# Target band gap among crystals that contain arsenic

PBE+D3(BJ) calculations in CP2K 2026.2, one candidate at a time, seek a band gap of 3.514 eV (within 0.100 eV) among 17 crystals that contain arsenic. Structures had been relaxed with PBEsol before these calculations.

The table gives the mean atomic mass, already known, for every candidate.

\begin{tabular}{lr}
\hline
candidate & mean atomic mass (u) \\
\hline
BAsO4 (I-4) & 25 \\
Al8As7P (P3m1) & 48 \\
Cd6AsP3 (R-3m) & 84 \\
Sr3As4 (Fdd2) & 80 \\
In5As2P3 (Cm) & 82 \\
B4SbAs2P (P-42m) & 43 \\
GaInSbAs (R3m) & 95 \\
GaInAs2 (F-43m) & 84 \\
Al2Ga3InAs6 (P31m) & 69 \\
Cs4MgAs2Cl12 (R-3m) & 60 \\
Ga3AlAs4 (Pm) & 67 \\
GaB3SbAs3 (Ima2) & 56 \\
GaAlAs2 (R3m) & 62 \\
CuSn4As3 (P-6m2) & 95 \\
AlB4AsP4 (Imm2) & 27 \\
Al4GaAs4P (I-4) & 51 \\
Ca2As2O7 (C2/m) & 31 \\
\hline
\end{tabular}

Among crystals that contain arsenic, those with a higher mean atomic mass have mostly had a smaller band gap in earlier results, and the choice of candidates follows this.

For GaInSbAs, the first candidate, the band gap is 0.000 eV. Too low, hence a lower mean atomic mass. Ca2As2O7, at 31 u, gives 3.477 eV. This crystal meets the target 3.514 eV within the tolerance and ends the search after two runs.